### Tuning the strain normal to the plane of Na2MgZnAs2 (P-4m2) by biaxial strain in the (001) plane

The question is at which biaxial strain in the (001) plane the strain normal to the plane of Na2MgZnAs2 (P-4m2) reaches -0.6 %, within 0.1 %. I answer it with LDA calculations in SIESTA. My calculations are restricted to the settings -2, -1, +1 and +2 %, so I cannot evaluate any value in between.

I start at +2 %. The result is -1.2 %.
The last run left the value too low. Given that a crystal that is stretched in a plane usually gets thinner across it, the next setting should be +1 %. With it I get -0.6 %.
With this the target is met, and I close the search after two runs.